## Finding the pressure that gives SiGeO4 (P2_1) a chosen effective electron mass

At what pressure is the effective electron mass of SiGeO4 (P2_1) equal to 0.444 mₑ, within 0.006 mₑ? PBEsol calculations in VASP give the answer. The available settings are 0, 3, 6 and 12 GPa, and no others can be run.

First run: 0 GPa, result 0.564 mₑ. Starting at the extreme setting left a value that is too high. Every remaining setting lies on one side. The next run uses 6 GPa and gives 0.479 mₑ. The step helped but not enough. Going further, to 12 GPa, gives 0.445 mₑ. This meets the target of 0.444 mₑ within the tolerance, and the search ends after three runs.